The question is at which pressure the volume per atom of ZnSiAs2 (I-42d) reaches 21.442 Å³, within 0.030 Å³. Calculations with r2SCAN in the unnamed plane-wave code answer it. The set of accessible settings is limited to 0, 0.5, 1, 1.5 and 2 GPa.

The first setting is 1 GPa. It yields 21.193 Å³. Status: the value is too low. Known relation: pressure lowers the volume per atom. Next setting: 0 GPa. Result: 21.462 Å³. At 0 GPa the value is 21.462 Å³. This is close enough to 21.442 Å³. In total, two runs were made.